The search looks among 11 sheets that contain antimony for one with an in-plane Young's modulus of 59.7 N/m, within 2.0 N/m. Each candidate is calculated in turn with PBEsol in the unnamed code.

For each candidate, the mean nearest-neighbour distance was calculated earlier. These values appear below.

| candidate | mean nearest-neighbour distance (Å) |
|---|---|
| RhSbS4 | 2.407 |
| GeSb2S4 | 2.631 |
| Bi2Sb2Te3Se3 | 2.897 |
| GeSb2Se4 | 2.754 |
| Sb2Te3 | 3.010 |
| ScBiSb2Te6 | 2.940 |
| ScSbTe3 | 2.910 |
| GeSb2Te4 | 2.947 |
| BiSbTe3 | 3.035 |
| InSbTe3 | 2.938 |
| InBiSb2Te6 | 2.980 |

Earlier results for sheets that contain antimony suggest a rule. A larger mean nearest-neighbour distance mostly comes with a lower in-plane Young's modulus. Candidates were chosen with this in mind.

1. The search begins with GeSb2Te4, which gives 86.8 N/m.
2. The result is above the target. So the next candidate has a larger mean nearest-neighbour distance: Sb2Te3, at 3.010 Å. It gives 58.7 N/m.

The crystal meets the condition. The search took two runs.